Setting the mean nearest-neighbour distance of Hf2InC (P6_3/mmc) through the biaxial strain in the (0001) plane

For Hf2InC (P6_3/mmc), a mean nearest-neighbour distance of 2.54 Å is wanted, within 0.01 Å. The biaxial strain in the (0001) plane that gives it is found from PBE calculations in VASP. The runs are limited to 0, +1.5, +3 and +4.5 %.

First, 0 % is tried. It gives 2.49 Å.

+1.5 % is chosen next. The reason is that the current value is too low and stretching a crystal usually moves its atoms apart. The run at +1.5 % gives 2.51 Å.

The step went the right way. It fell short, so +3 % is taken next. It gives 2.52 Å.

The direction was right, but the step was too short. The next run is made at +4.5 %. The result is 2.54 Å.

With this, the tolerance is met after four runs. No further runs are made.